14 crystals of three elements are candidates. Target mean nearest-neighbour distance: 1.42 Å, within 0.05 Å. Each is calculated in turn with PET-MAD-S 1.6 in UPET 0.3.1.

The candidates, with mean atomic mass as already known:

```json
[
  {"candidate": "TiSiO4 (F-43m)", "mean atomic mass (u)": 23},
  {"candidate": "Si2GeP4 (P2_1/m)", "mean atomic mass (u)": 36},
  {"candidate": "Ga2PN (R3m)", "mean atomic mass (u)": 46},
  {"candidate": "Sc2B3N5 (C2)", "mean atomic mass (u)": 19},
  {"candidate": "Mo2SbP (P-6m2)", "mean atomic mass (u)": 86},
  {"candidate": "MgCd3Te4 (Amm2)", "mean atomic mass (u)": 109},
  {"candidate": "Si4Ge7Sn (Cm)", "mean atomic mass (u)": 62},
  {"candidate": "Ti2P4S (P-6m2)", "mean atomic mass (u)": 36},
  {"candidate": "MgCO3 (R-3c)", "mean atomic mass (u)": 17},
  {"candidate": "SiGeSn6 (P-4m2)", "mean atomic mass (u)": 102},
  {"candidate": "Na2CdGe (F-43m)", "mean atomic mass (u)": 58},
  {"candidate": "Mg3SeS2 (P-3m1)", "mean atomic mass (u)": 36},
  {"candidate": "Zr2SiAs (Pmn2_1)", "mean atomic mass (u)": 71},
  {"candidate": "CdZnS2 (P3m1)", "mean atomic mass (u)": 60}
]
```

The choice is guided by earlier results for crystals of three elements: where the mean atomic mass is higher, the mean nearest-neighbour distance is mostly larger.

TiSiO4 first: 1.65 Å. To bring the result down, MgCO3 was tried, having a lower mean atomic mass of 17 u. It gives 1.45 Å. This is the crystal sought, found after two runs.